# Search for a target mean nearest-neighbour distance among crystals that contain antimony

Question: which of the 11 crystals that contain antimony has a mean nearest-neighbour distance of 2.00 Å, within 0.04 Å? I calculate the mean nearest-neighbour distance with r2SCAN in the unnamed plane-wave code, one candidate at a time.

The candidates with their known mean atomic mass:

| candidate | structure | mean atomic mass (u) |
|---|---|---|
| Li3SbO4 | I4/mmm | 25.82 |
| K4NbSbO6 | P3 | 38.92 |
| GaInSb2 | P3m1 | 107.02 |
| Cs4Ca4SbAs2P | I4mm | 82.88 |
| Mg3BiSb | P3m1 | 80.73 |
| ScSbO3 | R3m | 42.94 |
| InSb | wurtzite | 118.29 |
| Ni4AgSn2Sb | I4/mmm | 87.73 |
| Al5Sb2P3 | R3m | 47.14 |
| KBa4Sb3O | I4/mcm | 107.74 |
| AlSbAsN | R3m | 59.42 |

In earlier results for crystals that contain antimony, mean atomic masses and mean nearest-neighbour distances mostly rise together, a higher mean atomic mass with a larger mean nearest-neighbour distance. That guides which candidate I try. Run 1 is KBa4Sb3O, giving 2.87 Å. Since the value is too high, I pick K4NbSbO6, whose mean atomic mass is lower at 38.92 u. Result: 2.17 Å. Too high, so next a crystal with a lower mean atomic mass: Li3SbO4, at 25.82 u. It gives 2.00 Å. This is the crystal I was looking for, and the search ends after three runs.